Among 11 crystals that contain titanium, we look for one whose density of states near the Fermi level is 0.42 states/eV per atom, give or take 0.02 states/eV per atom, using PBE in GPAW to calculate one candidate after another. Each candidate's volume per atom has been calculated before. The values are as follows.

| candidate | structure | volume per atom (Å³) |
|---|---|---|
| Hf3TiCN3 | I4mm | 11.55 |
| TiAl2Co | P3m1 | 14.71 |
| TiVSi2 | P2_1/m | 14.12 |
| HfTiC2 | P4/mmm | 11.53 |
| TiNbCoRu | P4mm | 14.65 |
| Ti4NbN5 | C2/m | 9.84 |
| TiC2 | P6/mmm | 7.96 |
| TiTa | P4/mmm | 17.94 |
| TiFeCoCu | P4mm | 12.64 |
| TiCu2Ag | F-43m | 14.63 |
| TiWGe2 | Pmm2 | 15.92 |

Among crystals that contain titanium, a larger volume per atom has mostly gone with a higher density of states near the Fermi level in earlier results, and the search uses this to pick candidates.

Calculated first, TiFeCoCu yields a density of states near the Fermi level of 0.73 states/eV per atom. The value is above the target, so the next choice is Ti4NbN5, with a smaller volume per atom of 9.84 Å³, and it gives 0.43 states/eV per atom. The value lies within the tolerance, which makes this crystal the answer to the search.